## Identifying one of the crystals that contain gallium with a specified shear modulus

This entry records a search among 13 crystals that contain gallium for one with a shear modulus of 13.5 GPa, to within 1.0 GPa. Candidates are calculated one after another using rVV10 in the unnamed plane-wave code. From previous calculations, the following values of the formation energy are known for the candidates.

| candidate | formation energy (eV/atom) |
|---|---|
| Ga3InSe4 (P3m1) | -0.5223 |
| GaInS2 (P6_3mc) | -0.6510 |
| Ga3InTe4 (P3m1) | -0.3102 |
| GaAsP2Se6 (R3) | -0.0874 |
| MgGa2Se4 (R-3m) | -0.7527 |
| Ga2CoS4 (P-3m1) | -0.6674 |
| Ga2Se5 (C2/m) | -0.3642 |
| Ga2Te2Se (R-3m) | -0.1997 |
| ZnAlGaSiAs4 (I-4) | -0.2889 |
| Ga4Te3Se (Pm) | -0.3754 |
| Ga4SeS3 (Cm) | -0.6972 |
| GaInGe2Te6 (P312) | -0.1247 |
| AlGa2B2N5 (Imm2) | -0.7338 |

In earlier work on crystals that contain gallium, crystals with a higher formation energy have mostly shown a lower shear modulus. The next candidate is chosen with this in mind. The search began with Ga4Te3Se. Its shear modulus came out as 15.0 GPa. As the value is too high, the search moved to a higher formation energy, choosing Ga2Se5 (-0.3642 eV/atom). The calculation gave 14.2 GPa. The result matches the target of 13.5 GPa, so this is the crystal that was looked for. The search took two runs.